## Screening crystals that contain aluminium for a wanted value of the shear modulus

The shear modulus is to be calculated with MACE-MPA-0 in MACE 0.3.16, one crystal at a time, until one of 14 crystals that contain aluminium is found with a value of 28 GPa, within 4 GPa. For each candidate, the table lists the formation energy obtained in earlier calculations.

```
candidate           formation energy (eV/atom)
AlIn2SbP2 (Imm2)                        -0.235
AlFeCo2 (Heusler)                       -0.345
Al2CoRu (P4mm)                          -0.628
TiAl3 (I4/mmm)                          -0.405
AlGa2As2N (P3m1)                        -0.312
Al6Pt5Ru (C2/m)                         -0.939
Al2Ga2SbN3 (Pm)                         -0.563
Ti4AlInC2 (P-6m2)                       -0.726
Nb2AlCo (F-43m)                         -0.017
AlGa3In2As3P3 (Cm)                      -0.348
Sc2Al4GaInO12 (P1)                      -2.948
VMnAlB2 (C2/m)                          -0.558
AlPb2SbO6 (P4/mmm)                      -1.773
Al3Ni2Cu3 (P-6m2)                       -0.289
```

In earlier results for crystals that contain aluminium, those with a higher formation energy mostly had a lower shear modulus. This trend is used to decide which candidate to try next. Starting with AlPb2SbO6, the calculated shear modulus is 88 GPa. The result lies above the target, which points to a higher formation energy. The next candidate is VMnAlB2, with -0.558 eV/atom, and it gives 138 GPa. The result for VMnAlB2 moved away from the target, against the rule of thumb, so the formation energy is not all that counts. The search continues. Because the last result exceeds the target, Nb2AlCo is taken next for its higher formation energy of -0.017 eV/atom. Its result is 12 GPa. Assuming a linear relation through the last two results, the target corresponds to a formation energy of about -0.086 eV/atom. The remaining candidate closest to this is AlIn2SbP2, with a formation energy of -0.235 eV/atom, and it yields 27 GPa. The deviation is within the tolerance. The crystal sought has therefore been found after four runs.